Which of 11 films with (110) faces that contain sulfur has an electron affinity of 4.81 eV, within 0.07 eV? I calculate the electron affinity with PBEsol in GPAW, one candidate at a time.

I list below the known band gap of the candidates, as obtained in earlier calculations.

```
candidate        crystal structure                     film  band gap (eV)
PbSnS2(110)                 P4/mmm                    5.9 Å          1.288
NaBS2(110)                  P2_1/c                    8.5 Å          2.035
Cd5Te2S3(110)                    –  10 Å, Te at the surface          0.866
Sn3TeSe3S2(110)                  –   8 Å, Te at the surface          0.388
Sn2SeS3(110)                  Imm2                    5.2 Å          1.034
HgS(110)               zinc blende                    8.4 Å          0.736
AgGaS2(110)                  I-42d                   16.0 Å          1.424
GaCuS2(110)                  I-42d                    7.5 Å          1.378
InAgS2(110)                  I-42d                    6.2 Å          1.491
Zn5Se3S2(110)                    –   10 Å, S at the surface          1.757
Cd3SeS2(110)                Cmc2_1                   12.6 Å          1.510
```

In earlier results for films with (110) faces that contain sulfur, the electron affinity mostly went down when the band gap went up. This guides the search.

My first run is for PbSnS2(110), and the result is 3.02 eV. That is too low, so I take a crystal with a smaller band gap next: Sn3TeSe3S2(110), whose band gap is 0.388 eV. It gives 5.00 eV. That is too high, so I take a crystal with a larger band gap next: Cd5Te2S3(110), whose band gap is 0.866 eV. It gives 4.08 eV. Too low, so I move to a smaller band gap and pick HgS(110) (0.736 eV). The result is 4.82 eV. With this crystal the search is complete after four runs.